Matching a wanted minimum direct gap across crystals of space group P6_3mc

We search 8 crystals of space group P6_3mc for a minimum direct gap of 1.42 eV, allowing 0.10 eV. One candidate at a time is calculated with mBJ in VASP 6.6.1. The structures used here come from an earlier relaxation with r2SCAN. The mean atomic mass of each candidate is already known and is listed below.

| candidate | mean atomic mass (u) |
|---|---|
| SrPbO3 | 68.56 |
| CaAlSbO | 51.20 |
| CaHgSO | 72.18 |
| SrGeO3 | 41.65 |
| Zn3TeSe2 | 80.28 |
| Mg3TeSe2 | 59.74 |
| SrSnO3 | 50.87 |
| Cd3TeSe2 | 103.80 |

Among crystals of space group P6_3mc, a higher mean atomic mass mostly goes with a smaller minimum direct gap, as earlier results show. The search uses this to pick candidates. Starting with SrPbO3, the minimum direct gap comes out as 2.96 eV. Too high, so we move to a higher mean atomic mass. For Zn3TeSe2, with 80.28 u, the result is 1.86 eV. The result is too high. With a higher mean atomic mass of 103.80 u, Cd3TeSe2 is next and gives 1.37 eV. That meets the tolerance. The search ends here after three runs.